# Which share of Al replaced by Ti gives AlN (rock salt) the heat capacity at 300 K we want

At what share of Al replaced by Ti does the heat capacity at 300 K of AlN (rock salt) come to 17.98 J/(K·mol of atoms) (within 0.10 J/(K·mol of atoms))? To find out, we ran r2SCAN calculations in VASP. Only a fixed set of settings is available for runs, namely 0, 25, 50, 75 and 100 %.

Starting at 25 %, we get 17.10 J/(K·mol of atoms).

That falls short of the target. To see which way to go we need a second run, at 75 %, and it gives 18.61 J/(K·mol of atoms).

A linear estimate based on the last two runs lands at about 54 %. The run at the nearest setting, 50 %, gives 17.93 J/(K·mol of atoms).

With that, the result is inside the tolerance and no further runs are needed.